**Target mean nearest-neighbour distance for Zn2SeS (P-4m2): a search over biaxial strain in the (001) plane**

I search for the biaxial strain in the (001) plane that brings the mean nearest-neighbour distance of Zn2SeS (P-4m2) to 2.382 Å ± 0.001 Å, calculating with Stillinger-Weber in LAMMPS. Runs are available at -1, 0, +1 and +2 % and at no other settings.

My first run is at 0 %. It gives 2.389 Å. The value so far is too high. Since stretching a crystal usually moves its atoms apart, I moved to -1 %, which gives 2.382 Å. The value is close enough to 2.382 Å, so I end the search after two runs.